The question addressed here is which biaxial strain in the (0001) plane brings the density of CeYCo6B4 (P6/mmm) to 8.040 g/cm³, to within 0.020 g/cm³, and it is answered by a series of PBEsol calculations with the unnamed plane-wave code. Runs are available at -3, -1.5, 0, +1.5 and +3 % and at no other setting.

The first run, at -3 %, gives 8.423 g/cm³. As the current result is too high and stretching a crystal usually lowers its density, the search continues on the side this indicates, with 0 %. That run gives 8.171 g/cm³.

A straight line through the last two runs reaches the target at about +1.6 %. The nearest available setting is +1.5 %, and there the calculation gives 8.050 g/cm³. This lies within the tolerance around the target of 8.040 g/cm³, so the search ends here after three runs.